Films that contain oxygen: looking for a chosen ionisation energy

The aim is a crystal with an ionisation energy of 7.14 eV, within 0.20 eV, chosen from 14 films that contain oxygen. Candidates are calculated one by one with HSEsol in the unnamed code. For the structures I relied on a prior relaxation with PBE, a separate method from the one behind these numbers.

The table below lists the band gap of every candidate, taken from earlier calculations.

```
candidate        crystal structure                   film  band gap (eV)
Si2SO3(100)                      –  8 Å, S at the surface          1.598
ZnAlInO4(11-20)                R3m                  4.9 Å          2.627
CoAgO2(11-20)             P6_3/mmc                  7.2 Å          1.893
LaAgO2(11-20)             P6_3/mmc                  9.6 Å          3.571
TiSiO4(100)                   Cmmm                  6.3 Å          4.819
HfTiO4(001)                   P2/c                  7.7 Å          3.879
MgZn2O3(11-20)                P3m1                  9.8 Å          3.124
TiO2(110)                     C2/m                  3.6 Å          4.749
SiO2(100)                        –  8 Å, O at the surface          6.444
Ta2O5(010)                    Pmmn                 19.7 Å          2.443
AgReO4(001)                 I4_1/a                  8.7 Å          3.850
MgZn2CdO4(010)                Amm2                  8.0 Å          0.602
MgTiO3(0001)                   R-3                 18.7 Å          3.728
TaVO5(100)                  Pmn2_1                  3.8 Å          3.710
```

Earlier results for films that contain oxygen show that those with a larger band gap mostly have a higher ionisation energy. I use this to guide my choice.

Starting with TiSiO4(100), I get 9.07 eV. That is too high, so I turn to a crystal with a smaller band gap: MgZn2O3(11-20), at 3.124 eV. It gives 6.75 eV. From a linear estimate based on the last two results, the target should lie near a band gap of 3.409 eV. The closest remaining candidate is LaAgO2(11-20) (3.571 eV). It gives 4.92 eV. With LaAgO2(11-20) the value went the wrong way, contrary to the rule of thumb. Clearly the band gap does not decide everything, and the search continues. Since the value lies below the target, I choose a crystal with a larger band gap. This is TiO2(110) (4.749 eV), which gives 8.64 eV. A straight line through the last two results puts the target at a band gap of about 4.274 eV. Of the crystals left, HfTiO4(001) comes nearest, at 3.879 eV, and it gives 7.13 eV. This is close enough to the target of 7.14 eV, so I stop here with this crystal after five runs.